### Share of S replaced by O as a means to set the lattice parameter a of Zn2AlAgS4 (I-42m)

The aim here is to find the share of S replaced by O that gives Zn2AlAgS4 (I-42m) a lattice parameter a of 4.821 Å, within 0.040 Å. All runs use r2SCAN, in the unnamed code. The calculations cover only the settings 0, 25, 50, 75 and 100 %.

A first run is made at 25 %. The result is 5.361 Å. This is too high. One run does not show which way to go. So a second run is made at 50 %. It gives 5.221 Å. The direction was right, but the step was too small. A run further on, at 75 %, gives 5.039 Å. The target is not yet reached, though the step went the right way. The next run at 100 % gives 4.817 Å. The result is close enough to the target. The search took four runs. Between the runs, an interpolation gives 99.5 % as the setting for exactly 4.821 Å.